**Adjusting the pressure until ScS (rock salt) has the required Poisson's ratio**

Goal: find the pressure at which ScS (rock salt) has a Poisson's ratio of 0.285 (±0.001). All runs used PBEsol in VASP. Runs are only available at 0, 2.5, 5 and 7.5 GPa.

First run at 0 GPa, result 0.272.

Since the starting run used an extreme setting and fell short, everything left lies on one side of it. 2.5 GPa is next and gives 0.279.

A straight line through the last two runs reaches the target at about 4.6 GPa. The nearest available setting is 5 GPa, which gives 0.284.

That meets the target of 0.285 within the tolerance, so no further runs are needed.